For Pb5Te3Se2 (C2/m), the biaxial strain in the (001) plane required to bring the volume per atom to 33.28 Å³, within 0.04 Å³, was established by a series of MACE-MPA-0 calculations with MACE 0.3.16. The available settings are restricted to -1, -0.5, 0, +0.5 and +1 %.

A first run at 0 % gave 33.40 Å³.
The value obtained so far was too high. Since stretching a crystal usually gives it more volume, the search moved to -0.5 %, which gave 33.18 Å³.
No setting was found that meets the tolerance. The results for -0.5 % and 0 %, two neighbouring settings, lie on either side of 33.28 Å³. With 33.18 Å³, -0.5 % comes closest. Interpolating linearly between the two results gives an estimate of about -0.27 %.